The strain along [111] under uniaxial stress is sought at which the uniaxial stress of Si3N4 (I-43d) reaches -7.43 GPa, within 0.70 GPa. This is answered by calculations with PBEsol in VASP 6.6.1. Only the settings -1.5, -0.75, +0.75 and +1.5 % are available for runs.

A first run at -0.75 % gives -3.87 GPa. The present value is too high. The side to search is set by a known relation: more stretching needs more tensile stress. Accordingly -1.5 % is used. It yields -7.75 GPa. With this, the tolerance is met after two runs. No further runs are made.